I searched 8 crystals of space group P4/mmm that contain platinum for a density of states near the Fermi level of 1.19 states/eV per atom within 0.02 states/eV per atom. The density of states near the Fermi level of each candidate was computed individually with LDA in FLEUR. I took the structures from an earlier relaxation with PBE.

The candidates and their known mean atomic masses are as follows.

```
candidate  mean atomic mass (u)
NiAgPt2                  139.18
Mn5Pt2Re                 106.38
Al4CuPt                   61.09
Pt2SiGe                  122.72
Al2CoPt                   76.99
FePt                     125.46
MnPt                     125.01
CoPtSi4                   61.06
```

For crystals of space group P4/mmm that contain platinum, earlier results indicate that the density of states near the Fermi level is mostly higher where the mean atomic mass is higher. I chose the candidates accordingly.

A first calculation for Mn5Pt2Re gave 0.77 states/eV per atom. With the result too low, a higher mean atomic mass was called for, and NiAgPt2 (139.18 u) came next, giving 1.20 states/eV per atom. Its value matches the target of 1.19 states/eV per atom within the tolerance, so this is the crystal I was looking for.